Finding the strain along [1-100] under uniaxial stress that gives BaSrHgAs2 (P3m1) the wanted volume per atom

The question here is at which strain along [1-100] under uniaxial stress the volume per atom of BaSrHgAs2 (P3m1) reaches 30.05 Å³, within 0.02 Å³. We answer it with PBEsol calculations in Quantum ESPRESSO. Only a fixed set of settings is available for runs, namely 0, +1.5, +3 and +4.5 %.

Starting at 0 %, we get 29.77 Å³. Given that stretching a crystal usually gives it more volume, and with the last value too low, the search moves on to +1.5 %. That run gives 29.86 Å³. A linear estimate from the last two runs gives about +4.7 %. The nearest setting we can use is +4.5 %, and it gives 30.10 Å³. Since the target falls between +1.5 % and +4.5 %, the next run is at +3 %, in between. The result is 29.98 Å³. The search ends without a match. The target of 30.05 Å³ lies between the results for +3 % and +4.5 %, which are neighbouring settings, but neither result is within the tolerance. The closest is +4.5 % with 30.10 Å³. A straight line between the two results would reach the target at about +3.9 %.